# Searching crystals of space group Pm for a given minimum direct gap

One candidate at a time, r2SCAN+rVV10 calculations in the unnamed plane-wave code give the minimum direct gap of 11 crystals of space group Pm until one reaches 2.14 eV, within 0.05 eV. The mean nearest-neighbour distance of every candidate is known from earlier calculations and listed below.

```
candidate,mean nearest-neighbour distance (Å)
WMoSeS3,2.42
In2Bi2Te3S3,2.75
AlGa4In3P8,2.39
CrMo3O12,1.72
HfTi2GeO8,1.84
Al2Bi2Te3S3,2.62
GaIn3Se3S,2.52
Ga2Bi2Te3S3,2.65
ZnGeSn2O4,2.03
CrMoSO5,1.71
Cr3WO12,1.67
```

For crystals of space group Pm, a larger mean nearest-neighbour distance has mostly come with a smaller minimum direct gap in earlier results, and the choice uses this.

To begin, In2Bi2Te3S3 was calculated. It gives 0.85 eV.

Too low. A crystal with a smaller mean nearest-neighbour distance comes next: ZnGeSn2O4, at 2.03 Å. It gives 2.11 eV.

That matches 2.14 eV within the tolerance, so this is the crystal.